### Progress on adjusting biaxial strain in the (001) plane to bring the in-plane stress of FeCoNi2 (Pmma) to a target value

We want to find the biaxial strain in the (001) plane at which the in-plane stress of FeCoNi2 (Pmma) comes to -2.698 GPa, to within 0.600 GPa, using MACE-MPA-0 calculations in MACE 0.3.16. The setup allows runs at -1.6, -0.8, +0.8 and +1.6 % only, and nothing in between.

The first run, at +0.8 %, gives 2.862 GPa. Our current value was too high. Physics helps here: more stretching needs more tensile stress. That fixes the side of the next setting, -0.8 %, and the run there gave -3.079 GPa.

The value is within the tolerance, and we stopped the search at this point, after two runs in total. An interpolation between the runs puts the exact value of -2.698 GPa at about -0.697 %.